Task: find the biaxial strain in the (001) plane at which Hf2S3O (P2_1) has a volume per atom of 18.51 Å³ (tolerance 0.06 Å³). Calculations are run with PET-MAD-S 1.6 in UPET 0.3.1. Calculations can be carried out at -2.4, -1.2, 0, +1.2 and +2.4 % and at no other settings.

Run 1, at 0 %: 18.76 Å³.

Because stretching a crystal usually gives it more volume, and the value obtained so far is too high, the search was moved to -1.2 %. This run gave 18.49 Å³. This meets the target of 18.51 Å³ within the tolerance. No further runs were made.